The task is to find, among 16 crystals that contain lanthanum, one whose mean nearest-neighbour distance is 2.4403 Å within 0.0500 Å. Candidates are calculated one by one with PET-OMat-S, using UPET 0.3.1.

As a guide, the known mean atomic mass of each candidate is collected in the table that follows.

```
candidate,structure,mean atomic mass (u)
La2InNi2,P4/mbm,102.0
La2Hf2O7,Fd-3m,67.9
La4Bi3Sb,Pm-3m,163.0
LaRhAs,I4_1md,105.6
LaPtSn,half-Heusler,150.9
La2Al3Ga3Pd4,P6/mmm,82.8
LaBi,rock salt,173.9
LaF3,P6_3/m,49.0
LaGa3Rh,I4mm,90.2
La2TiCoO6,Fm-3m,48.1
LaVSO2,P4/mmm,50.8
LaFe3Si2,P6/mmm,60.4
La3NbO7,Cmcm,56.5
LaVBN,P4/nmm,53.7
La3TiO6,P-62m,56.1
La2YAlO6,P4/mmm,49.0
```

Previous results for crystals that contain lanthanum indicate that a higher mean atomic mass mostly comes with a larger mean nearest-neighbour distance. Candidates are chosen with this in mind.

We begin with La2InNi2, which gives 2.8276 Å. This is too high, so a crystal with a lower mean atomic mass comes next: LaFe3Si2, with 60.4 u. It gives 2.4899 Å. That matches the target of 2.4403 Å within the tolerance, so this is the crystal that was looked for.